### Finding the strain along [111] under uniaxial stress that gives CaF2 (fluorite) a chosen uniaxial stress

We want to find the strain along [111] under uniaxial stress at which CaF2 (fluorite) has a uniaxial stress of 0.9 GPa, give or take 0.1 GPa. To do so, we run calculations with HSE06 in VASP 6.6.1. The calculations can only be carried out at a fixed set of settings, namely -1, -0.5, +0.5 and +1 %.

Starting at +0.5 %, the calculation returns 0.5 GPa. It is known that more stretching needs more tensile stress. Because the result obtained so far is too low, the next run uses +1 %, and it yields 0.9 GPa. This result is within the tolerance, which brings the search to an end.